Matching a required shear modulus within crystals of space group Imm2

Among 14 crystals of space group Imm2, we look for one whose shear modulus equals 21.6 GPa within 0.5 GPa. Tblite calculates the shear modulus at the GFN1-xTB level for one candidate at a time.

We already know the mean nearest-neighbour distance of each candidate from earlier calculations, listed here.

```json
[
  {"candidate": "Ga3In2AsP4", "mean nearest-neighbour distance (Å)": 2.4729},
  {"candidate": "Si2Ge7Sn", "mean nearest-neighbour distance (Å)": 2.4828},
  {"candidate": "In7P6N", "mean nearest-neighbour distance (Å)": 2.4899},
  {"candidate": "AlIn4AsP4", "mean nearest-neighbour distance (Å)": 2.5248},
  {"candidate": "AlGa2As2P", "mean nearest-neighbour distance (Å)": 2.4133},
  {"candidate": "B5SbAs2P2", "mean nearest-neighbour distance (Å)": 2.0296},
  {"candidate": "Al4GaAs5", "mean nearest-neighbour distance (Å)": 2.4221},
  {"candidate": "Si3GeSn2", "mean nearest-neighbour distance (Å)": 2.5082},
  {"candidate": "Ga4InAs5", "mean nearest-neighbour distance (Å)": 2.4834},
  {"candidate": "SiGeSn2", "mean nearest-neighbour distance (Å)": 2.5006},
  {"candidate": "Al5AsP4", "mean nearest-neighbour distance (Å)": 2.3917},
  {"candidate": "Ga5As4N", "mean nearest-neighbour distance (Å)": 2.3226},
  {"candidate": "Al3GaInP5", "mean nearest-neighbour distance (Å)": 2.4263},
  {"candidate": "Al2GaAs3", "mean nearest-neighbour distance (Å)": 2.4284}
]
```

Earlier results show a trend within crystals of space group Imm2. A larger mean nearest-neighbour distance mostly comes with a lower shear modulus, which points to the next candidate.

The first candidate is Al3GaInP5, with a shear modulus of 34.1 GPa. Too high. The next choice is Ga4InAs5, with a larger mean nearest-neighbour distance of 2.4834 Å, and it returns 27.1 GPa. Above target. Next comes SiGeSn2, with a larger mean nearest-neighbour distance (2.5006 Å), and the result is 21.8 GPa. This crystal fits the target of 21.6 GPa, and the search stops here.